Target: a minimum direct gap of 0.90 eV, within 0.20 eV. Candidates: 11 crystals of two elements. I calculate them one by one with HSE06, in VASP. Before computing the values, I relaxed the structures with r2SCAN. The table gives the known mean atomic mass of every candidate.

```
candidate             mean atomic mass (u)
GeC (P6_3mc)                         42.32
TiS2 (Pca2_1)                        37.33
TiO2 (P3_221)                        26.62
PbSe2 (I4/mcm)                      121.71
MgO (rock salt)                      20.15
NaS (P-62m)                          27.52
SnO2 (P6_222)                        50.24
MgSe2 (P6_3/mmc)                     60.75
Mg2Si (antifluorite)                 25.56
HgS (P4_2/mnm)                      116.33
ZnSe (P4_2/mnm)                      72.18
```

Among crystals of two elements, a higher mean atomic mass has mostly gone with a smaller minimum direct gap in earlier results. This guides my choice.

1. The first calculation, for Mg2Si, gives 2.57 eV.
2. The result is above the target, so the next pick has a higher mean atomic mass. That is MgSe2, with 60.75 u, and it gives 0.86 eV.

This crystal meets the target. Done after two runs.